## Which of the crystals that contain gallium has the wanted density

This section searches 9 crystals that contain gallium for a density of 5.356 g/cm³, with a tolerance of 0.200 g/cm³. The calculations use PBEsol in the unnamed plane-wave code and proceed candidate by candidate.

We know the mean atomic mass of all candidates beforehand. It is given in the table.

| candidate | structure | mean atomic mass (u) |
|---|---|---|
| GaAg | WC type | 88.80 |
| VGaSe4 | I-4 | 72.76 |
| Al4GaSb5 | R3m | 78.65 |
| Ga7Sb3As4 | R3m | 82.36 |
| LaGa2BiO6 | I-42m | 58.33 |
| Gd2GaAu2Sb | P-6m2 | 149.99 |
| AlGa3SbAsP2 | Pm | 61.85 |
| Ga4In4Bi4Sb3As | R3m | 125.89 |
| GaInBiAs | R3m | 117.11 |

Among crystals that contain gallium, a higher mean atomic mass has mostly gone with a higher density in earlier results. The search uses this to choose among the candidates. The first candidate is VGaSe4. Its density comes out as 4.814 g/cm³. Too low a result points to a crystal with a higher mean atomic mass. The choice is Al4GaSb5, with 78.65 u. It yields 4.495 g/cm³. The result for Al4GaSb5 moved away from the target, against the rule of thumb. The mean atomic mass is evidently not all that counts. The search continues. The next candidate, GaAg, has a higher mean atomic mass of 88.80 u, since the last result was too low. It gives 8.913 g/cm³. The straight line through the previous two results points to a mean atomic mass of about 80.63 u. The nearest candidate left is Ga7Sb3As4, whose mean atomic mass is 82.36 u. The result is 5.433 g/cm³. The result falls within the tolerance around the target. This crystal is therefore the one looked for, found after four runs.